The goal is a formation energy of −0.212 eV/atom, within 0.020 eV/atom, found among 10 crystals of space group I-4m2. The formation energy of each candidate is calculated in turn with PBE+D3(BJ) in GPAW 26.7.0. From earlier calculations, we already know the mean nearest-neighbour distance of every candidate. The table lists them.

```
candidate  mean nearest-neighbour distance (Å)
Si2CO2                                  1.7251
Al2GaAs3                                2.4575
Ga3BiP2                                 2.4609
Sn2CO2                                  2.0418
Pb2CO2                                  2.1588
Ga3SbAs2                                2.5130
Ga3BiAs2                                2.5352
Ge2CO2                                  1.8544
ZnHg2SeS2                               2.4803
In3SbAs2                                2.6824
```

In earlier results for crystals of space group I-4m2, the formation energy was mostly higher where the mean nearest-neighbour distance was larger. This helps decide which candidate to try. First up is In3SbAs2, with a formation energy of −0.122 eV/atom. Since the result is too high, we turn to Ga3BiAs2, which has a smaller mean nearest-neighbour distance (2.5352 Å). It gives −0.139 eV/atom. Drawing a straight line through the last two results, the target should lie near a mean nearest-neighbour distance of 1.9031 Å. The closest remaining candidate is Ge2CO2 (1.8544 Å), which gave −0.685 eV/atom. By a linear estimate, the target needs a mean nearest-neighbour distance of about 2.4442 Å. Among the remaining crystals, Al2GaAs3 is closest at 2.4575 Å. Its result is −0.376 eV/atom. The last result sits below the target. Next comes Ga3SbAs2, with its larger mean nearest-neighbour distance of 2.5130 Å, and it gives −0.217 eV/atom. That fits the target of −0.212 eV/atom. The crystal is found after five runs.